The question is this. At what pressure does the mean nearest-neighbour distance of TaGaAs2Br2 (Pm) reach 2.559 Å, within 0.001 Å? We answer it with PET-MAD-S 1.6+D3(BJ) calculations in UPET. Only a fixed set of settings is allowed: 0, 0.5, 1 and 1.5 GPa.

We start at 0 GPa. The result is 2.562 Å.

So far the value is too high. Since pressure usually brings the atoms closer together, the search moves to 0.5 GPa. The result is 2.559 Å.

The result falls within the tolerance. No further runs are needed.